The electronic permittivity of GaAlN2 (Pmn2_1) depends on the pressure, and PBEsol runs in VASP are used to find where it reaches 5.05, within 0.01. Runs are available only at the following settings: 0, 2, 4 and 6 GPa.

A first calculation at 0 GPa gives 5.13.
With the first run at an end of the range and its value too high, only one direction is left to explore. The workflow continues with 2 GPa: 5.10.
The last two runs define a straight line that meets the target at about 5.3 GPa. The nearest possible setting, 6 GPa, yields 5.04.
That lies within the tolerance, which ends the search.

Each run mentioned so far is listed below, ordered by the time it was made.

```
pressure (GPa)  electronic relative permittivity
0                                           5.13
2                                           5.10
6                                           5.04
```